The task is to find, among 13 crystals that contain germanium, a crystal whose density is 7.11 g/cm³, to within 0.20 g/cm³. Each candidate is calculated in turn with vdW-DF-cx in SIESTA.

The table below gives the known mean atomic mass of each candidate.

\begin{tabular}{lrr}
\hline
candidate & structure & mean atomic mass (u) \\
\hline
Ge2Pb3C & Cm & 129.81 \\
SiGe2 & I-4m2 & 57.78 \\
ZrTa3Si3Ge & Pm & 98.87 \\
GeSe & Ibam & 75.80 \\
GeSnO4 & Cmmm & 42.56 \\
GeSiC2 & P-6m2 & 31.18 \\
LaNi2Ge2 & I4/mmm & 80.31 \\
Sc2HfGeO7 & Cm & 41.18 \\
GeS2 & I-42d & 45.58 \\
YNi2Ge2 & I4/mmm & 70.31 \\
Ge5Te2S3 & R-3m & 71.45 \\
MgGeP2 & I-42d & 39.72 \\
ZnGeN2 & Pna2\_1 & 41.51 \\
\hline
\end{tabular}

Among crystals that contain germanium, earlier results show a general pattern: where the mean atomic mass is higher, the density is mostly higher as well. This helps guide the search. For the first candidate, MgGeP2, the density is 2.89 g/cm³. As the value falls short of the target, a crystal with a higher mean atomic mass is chosen next. This is ZrTa3Si3Ge, at 98.87 u, and the result is 10.22 g/cm³. A linear estimate from the two most recent results suggests a mean atomic mass of roughly 73.77 u. The closest candidate left is GeSe, at 75.80 u, which yields 5.17 g/cm³. A straight line through the last two results puts the target at a mean atomic mass of about 84.66 u. Of the remaining candidates, LaNi2Ge2 comes nearest, with 80.31 u, and gives 7.81 g/cm³. After four runs, it is worth taking stock. The rule behind the search, together with the values computed so far, places the wanted mean atomic mass between 75.80 u and 80.31 u. None of the candidates left to try has a value in that interval, so the search stops at this point. Of the crystals computed, LaNi2Ge2 came closest, at 7.81 g/cm³.